A crystal with a minimum direct gap of 2.664 eV within 0.200 eV is sought among 14 crystals that contain zirconium. The calculations, performed one candidate at a time, employ HSE06@PBE in GPAW. All calculations were performed on structures previously relaxed at the PBE+D3(BJ) level. The following table gives the known mean atomic mass for all candidates.

```
candidate,structure,mean atomic mass (u)
ZrCl4,P2/c,47
ZrMo2O8,P-3m1,37
ZrS2,P4_2/nmc,52
ZrS2,P6_3mc,52
ZrHfSe2S2,P-3m1,82
ZrHfS4,C2/m,66
ZrS2,P2_1/c,52
ZrHfSnSe6,P3m1,96
ZrSeS,P2/m,67
ZrHf3S8,P2/m,74
ZrHf2Se6,P-31m,102
ZrF4,Ccce,33
ZrHfSe3S,Pm,90
ZrPCl,P3m1,53
```

Within crystals that contain zirconium, a higher mean atomic mass has mostly been found together with a smaller minimum direct gap in previous results, and this observation informs which candidate is examined next. The search starts with ZrHfSnSe6, which gives 1.722 eV. The result being too low, the search proceeds to ZrHfSe2S2, whose mean atomic mass of 82 u is lower. It returns 1.739 eV. The value lies below the target. The next candidate, ZrSeS, has a lower mean atomic mass of 67 u and gives 1.363 eV. For ZrSeS, the value departed from the target against expectation, so the mean atomic mass alone does not determine the outcome. The search proceeds nonetheless. With the result too low, ZrPCl is selected for its lower mean atomic mass (53 u). Its calculated value is 2.785 eV. This identifies the crystal sought, and no further candidates need to be examined.